Searching crystals of space group P4mm for a wanted density

This entry follows a search through 11 crystals of space group P4mm for a density of 5.5 g/cm³, within 0.3 g/cm³. Each candidate is calculated in turn with PET-OMat-S, using UPET 0.3.1. We already have the mean atomic mass for all candidates, as shown here:

| candidate | mean atomic mass (u) |
|---|---|
| Ti5Al10Ru | 38 |
| Sr2GaPN4 | 41 |
| CuPtMo2 | 113 |
| MgHfOs2C4 | 79 |
| CuRhMo2 | 90 |
| HfTiRu3 | 106 |
| MnFe2Ni5Pd4 | 74 |
| NbRuMo2O10 | 39 |
| Ni2Ru2SiGe | 70 |
| Co3Pd3Pt2 | 111 |
| Nb2W2CN | 97 |

Earlier results for crystals of space group P4mm show that those with a higher mean atomic mass mostly have a higher density. This helps decide which candidate to try next.

We start with Ni2Ru2SiGe, which gives 9.0 g/cm³.

Since that is too high, we pick NbRuMo2O10, whose mean atomic mass is lower at 39 u. Its result is 4.6 g/cm³.

A straight line through the last two results puts the target at a mean atomic mass of about 45 u. Of the crystals left, Sr2GaPN4 comes nearest (41 u) and gives 5.1 g/cm³.

No match this time. For the target (5.5 g/cm³), the results and the selection rule point to a mean atomic mass somewhere between 41 u and 70 u, and none of the candidates left to try lies there. Closest so far: Sr2GaPN4, with 5.1 g/cm³.